Which of 14 crystals that contain nitrogen has a band gap within 0.100 eV of 0.832 eV? Candidates are calculated one by one with LDA in CP2K. All structures had previously been relaxed with r2SCAN+rVV10. Known values of mean atomic mass for all candidates are listed here.

```
candidate,mean atomic mass (u)
AlBN2 (P-62m),16
GaB3As2N2 (P3m1),35
GaBN2 (Pmm2),27
InB2PN2 (Amm2),33
GaP2N3 (Cmcm),29
GaBN2 (P-6m2),27
Al4In2Sb3N3 (P3m1),62
B2SbN (P3m1),39
AlBN2 (C2/m),16
GaB2PN2 (Amm2),25
AlB2PN2 (Amm2),18
H2C9S2I2N2 (P-1),27
AlBN2 (Pmm2),16
ScB2N3 (Cmcm),18
```

The candidates are crystals that contain nitrogen. For such crystals that contain nitrogen, earlier results link a higher mean atomic mass with a smaller band gap in most cases. The choice relies on this link.

B2SbN is calculated first and gives 0.000 eV. To bring the value up, GaP2N3 is calculated next, with a lower mean atomic mass of 29 u. It yields 0.000 eV. Since the value is below the target, a crystal with a lower mean atomic mass is chosen next. This is AlB2PN2 (18 u), which gives 0.763 eV. With this result the target of 0.832 eV is met, and the search stops after three runs.